Finding the biaxial strain in the (0001) plane at which WMoS4 (P-3m1) has a desired band gap

Calculations with LDA in SIESTA were used to locate the biaxial strain in the (0001) plane at which the band gap of WMoS4 (P-3m1) came to 0.721 eV, within 0.002 eV. All calculations used structures previously relaxed with PBE+D3(BJ). Only the settings 0, +0.5, +1 and +1.5 % were available for the calculations.

At 0 %, the initial run resulted in 0.739 eV. With the first result too high at an end of the available range, all remaining candidates lay on a single side. +0.5 % was tried next and gave 0.726 eV. Since the last change was in the correct direction but too small, we continued to +1 % and obtained 0.722 eV. This value fell within the tolerance, so the search was concluded after three runs.